Target: a volume per atom of 31.775 Å³ for K3SbS4 (Cmc2_1), within 0.070 Å³. Parameter: biaxial strain in the (001) plane. Method: MACE-MPA-0 in MACE 0.3.16. Calculations are available only at the following settings: -1, 0, +1 and +2 %.

At -1 %, the calculated value is 30.780 Å³. The last value is too low. Because stretching a crystal usually gives it more volume, the search moves to 0 %. The result there is 31.271 Å³.

A straight line through the last two points meets the target at about +1.0 %, so the next run is at +1 %, the nearest available setting. It gives 31.764 Å³. This is within the tolerance, and the search ends.